## Finding a wanted volume per atom among crystals that contain cadmium

My question here is which of 12 crystals that contain cadmium reaches a volume per atom of 13.066 Å³, with a tolerance of 0.800 Å³. I answered it by calculating candidates one after another with PBE in the unnamed code.

The table below gives the mean atomic mass of every candidate, which was known before the search began.

```
candidate          mean atomic mass (u)
Cd5HgSe6 (P3m1)                   103.0
BeCd2Se3 (P4mm)                    78.5
BeCd3Te4 (Pmn2_1)                 107.1
CdPb3Te2 (P-4m2)                  164.9
In3Cd3O2 (P-3m1)                   89.2
Mg3CdSe4 (Pmn2_1)                  62.7
Rb2Cd (P4/nmm)                     94.4
ZnCd3O4 (P4/mmm)                   58.3
AlCd2 (P6_3/mmc)                   83.9
Be2Cd (Pnnm)                       43.5
CdPbO2 (P-3m1)                     87.9
Cd3I (Cu3Au type)                 116.0
```

For crystals that contain cadmium, previous results indicate that the volume per atom is mostly larger when the mean atomic mass is higher. This tells me which candidate to take next. A first calculation, for Cd3I, gives 30.063 Å³. This is too high, so I turned to a crystal with a lower mean atomic mass: AlCd2, whose mean atomic mass is 83.9 u. It gives 21.398 Å³. The straight line through the previous two points meets the target at a mean atomic mass near 53.0 u. I chose ZnCd3O4, at 58.3 u, as the nearest remaining candidate and found 12.819 Å³. With this, I have found the crystal sought. The search took three runs.